Which of 15 crystals of three elements has a density of 8.968 g/cm³, to within 0.300 g/cm³? We calculate the density with rev-vdW-DF2 in VASP 6.6.1, one candidate at a time. For each candidate the mean atomic mass is known in advance, as shown in the following table.

| candidate | mean atomic mass (u) |
|---|---|
| AlB2N3 (P6_3/mmc) | 15.1 |
| ZnSnN2 (Pna2_1) | 53.0 |
| InAuO (Pma2) | 109.3 |
| MoPbO3 (cubic perovskite) | 70.2 |
| B2PN (C2/m) | 16.7 |
| Ni3Pt2Ru3 (P4mm) | 108.7 |
| TaNiGe2 (I4/mmm) | 96.2 |
| SnPb2O4 (P1) | 85.3 |
| HfPtS4 (P2/m) | 83.6 |
| Sn2TeSe (P4mm) | 111.0 |
| GaH2N (P3m1) | 21.4 |
| TiTeS (P3m1) | 69.2 |
| CrSBr (Pmmn) | 54.7 |
| PtSeS (R-3m) | 102.0 |
| MnBiTe3 (C2/m) | 129.3 |

We choose with a rule drawn from earlier results for crystals of three elements: a higher mean atomic mass mostly means a higher density.

We start with Ni3Pt2Ru3, whose density comes out as 13.902 g/cm³. The value exceeds the target, so we turn to a crystal with a lower mean atomic mass. For ZnSnN2, at 53.0 u, the result is 6.422 g/cm³. A straight line through the last two results puts the target at a mean atomic mass of about 72.0 u. Of the candidates left, MoPbO3 comes nearest (70.2 u), and it gives 9.100 g/cm³. The search is therefore over: this crystal meets the requirement.